Exercise: which of 12 crystals that contain silicon has a bulk modulus of 58.1 GPa, within 6.0 GPa? The bulk modulus is calculated with PBEsol in VASP 6.6.1, one candidate at a time.

Each candidate's volume per atom is known from earlier calculations and is shown in the table.

\begin{tabular}{lrr}
\hline
candidate & structure & volume per atom (Å³) \\
\hline
TiSiC2 & P6\_3mc & 11.55 \\
Sr3SiO & Pm-3m & 24.93 \\
VRuSi & half-Heusler & 15.10 \\
Be2SiSnSb4 & I-4 & 25.94 \\
Si5Ge2C & P-42m & 17.66 \\
WSiGe & P4/mmm & 14.14 \\
LuCu2Si2 & I4/mmm & 14.82 \\
CoSi2 & fluorite & 12.50 \\
TiNb2Si2 & P4/mbm & 15.25 \\
MgSiAsP & I2\_12\_12\_1 & 21.98 \\
SiSnC2 & R3m & 13.05 \\
Si3Sn & R3m & 23.32 \\
\hline
\end{tabular}

Earlier results for crystals that contain silicon show that those with a larger volume per atom mostly have a lower bulk modulus. We use this to choose the next candidate.

We start with TiNb2Si2. The result is 193.7 GPa.

The value is above the target. The next candidate should have a larger volume per atom. We take Be2SiSnSb4, whose volume per atom is 25.94 Å³. The result is 56.5 GPa.

So this is the crystal we wanted. The search took two runs.